We now ask at which biaxial strain in the (010) plane the volume per atom of AlIn3N4 (Cm) reaches 13.57 Å³, to within 0.02 Å³, and we answer this with calculations using LDA in VASP. The only settings at which we can run the calculation are -2.25, -1.5, -0.75 and 0 %.

The search opens with a run at 0 %, which gives 13.79 Å³. To correct a value that is too high, we use the fact that stretching a crystal usually gives it more volume. It points to −0.75 % as the next setting, for which we find 13.68 Å³. If we draw a straight line through the last two results, it meets the target at roughly −1.50 %. We therefore run at −1.5 %, the closest setting available, and obtain 13.57 Å³. Since this is within the tolerance of the target, the search ends at this point.